Our task is to locate the share of S replaced by Se that brings the maximum zone-centre vibration frequency of SiS2 (single layer) to 523 cm⁻¹, within 6 cm⁻¹, by means of PET-OMAD-S calculations in UPET. The search is restricted to the settings at which runs can be performed, namely 0, 12.5, 50, 75 and 100 %.

We begin at 12.5 %, which yields 601 cm⁻¹. Because the value is too high and its dependence on the setting is not yet known, a second run follows at 0 %. It gives 605 cm⁻¹. The result moved away from the target. A run on the opposite side, at 50 %, yields 567 cm⁻¹. The change was in the right sense but too small. The next run is therefore made further on, at 75 %, and gives 519 cm⁻¹. The result therefore meets the target within the tolerance. In total, four runs were needed. If the value is taken to vary linearly between the runs, the target of 523 cm⁻¹ itself corresponds to about 72.9 %.